The question is which biaxial strain in the (010) plane gives Si3Ge2SnC2 (Cm) a mean nearest-neighbour distance of 2.0839 Å, allowing a deviation of 0.0009 Å. I answer it with tblite 0.8.0, at the GFN1-xTB level. For this question I am restricted to runs at -1, -0.5, 0, +0.5 and +1 %.

Beginning with 0 %, I get 2.0746 Å. So far the result is too low. It is known that stretching a crystal usually moves its atoms apart. This points me to +0.5 %, and that run gives 2.0795 Å.

A straight line through the last two runs reaches the target at about +0.95 %. The nearest setting available is +1 %, which gives 2.0836 Å. With this value inside the tolerance, the search is complete after three runs.

All runs mentioned above appear in the following table in the order of their making.

\begin{tabular}{lr}
\hline
strain (\%) & mean nearest-neighbour distance (Å) \\
\hline
0 & 2.0746 \\
0.5 & 2.0795 \\
1 & 2.0836 \\
\hline
\end{tabular}